Using the unnamed code at the PBEsol level, we searched for the share of In replaced by Al giving GaIn3P4 (Pm) a lattice parameter b of 3.981 Å, within 0.010 Å. We can carry out calculations at 0, 33.3, 66.7 and 100 %, and at no other settings.

A first calculation at 100 % yields 3.857 Å. The opening run used the end setting and fell short. Only one side of the range is left to try, so the next run uses 66.7 %, giving 3.923 Å. The last two points, joined by a straight line, meet the target at about 37 %. We used 33.3 %, the nearest setting, which gives 3.986 Å. That is within the tolerance of the target, so the search stops here.

The runs described above are listed below in the order in which they were carried out.

```json
[
  {"share replaced (%)": 100, "b (Å)": 3.857},
  {"share replaced (%)": 66.7, "b (Å)": 3.923},
  {"share replaced (%)": 33.3, "b (Å)": 3.986}
]
```